At which share of Ni replaced by Pt does TiNiSi (half-Heusler) have a mean nearest-neighbour distance of 2.5509 Å, within 0.0070 Å? To be answered by PBE calculations in VASP 6.6.1. Runs are available only at 0, 25, 50, 75 and 100 %.

Run 1, at 50 %: 2.4500 Å. Below target, direction unknown from one point. Second run at 100 % gives 2.5533 Å.

This is within the tolerance around the target of 2.5509 Å, so the search ends here after two runs. For reference: 2.5509 Å exactly at about 98.8 % (interpolated).